The question here is which biaxial strain in the (10-10) plane brings the density of Y2Sc3N5 (R-3m) to 5.239 g/cm³, within 0.009 g/cm³. I ran PBEsol in VASP 6.6.1 to find it. The available runs cover -2.25, -1.5, -0.75 and 0 % and nothing in between.

Starting at 0 %, I obtain 5.120 g/cm³.

At this point the value was too low, and it is known that stretching a crystal usually lowers its density. Following that, I tried −1.5 %, which gave 5.235 g/cm³. This lies close enough to the target of 5.239 g/cm³, and I stopped after two runs.